### Screening crystals that contain antimony by maximum zone-centre phonon frequency without LO shift

Which of 11 crystals that contain antimony has a maximum zone-centre phonon frequency without LO shift of 257.7 cm⁻¹, within 6.0 cm⁻¹? We calculate the maximum zone-centre phonon frequency without LO shift for one candidate at a time with PBEsol in GPAW. The table gives the known mean atomic mass of each candidate.

```
candidate   structure  mean atomic mass (u)
K2CuSbCl6       Fm-3m                    48
GaIn2Sb3         P3m1                   111
Ga2InSbAs2      I-4m2                    88
KCdSb          P4/nmm                    91
GaIn2BiSb2       Imm2                   125
InSbTe2          R-3m                   123
Ca4SbAsO         I4mm                    53
Cs5Sr2Sb3      I4/mmm                   121
CuPdSb2         P-3m1                   103
In2SbAs          P3m1                   107
Sr2SbF         P4/mmm                    79
```

Earlier results for crystals that contain antimony link the two properties: a higher mean atomic mass usually means a lower maximum zone-centre phonon frequency without LO shift. We use this to choose. First comes KCdSb, with a result of 144.6 cm⁻¹. The value is too low. Next comes Ca4SbAsO, whose mean atomic mass is lower, at 53 u. It gives 387.3 cm⁻¹. Assuming a straight line through the last two results, the target lies at a mean atomic mass of about 73 u. We pick Sr2SbF, whose mean atomic mass of 79 u is closest, and get 177.6 cm⁻¹. After three runs, no crystal reached the target of 257.7 cm⁻¹. The results and the search rule point to a mean atomic mass between 53 u and 79 u. None of the untried candidates falls there. The closest was Sr2SbF, with 177.6 cm⁻¹.